### PtS (P4_2/mmc): the pressure that gives a chosen lattice parameter c

The question here is the pressure at which the lattice parameter c of PtS (P4_2/mmc) comes to 6.073 Å, within 0.001 Å. It is answered by calculations with PBEsol in Quantum ESPRESSO. Calculations can be done at 0, 3, 6 and 12 GPa and at no other setting.

The search begins at 0 GPa, with a result of 6.066 Å.

A value that is too low at the outermost setting leaves a single direction open. The search therefore continues with 3 GPa and obtains 6.068 Å.

The last two runs, joined by a straight line, point to about 10.5 GPa. At 12 GPa, the nearest setting available, the result is 6.092 Å.

A linear estimate from the last two runs puts the target at about 4.9 GPa. The nearest available setting, 6 GPa, gives 6.073 Å.

This is within the tolerance, and the search ends.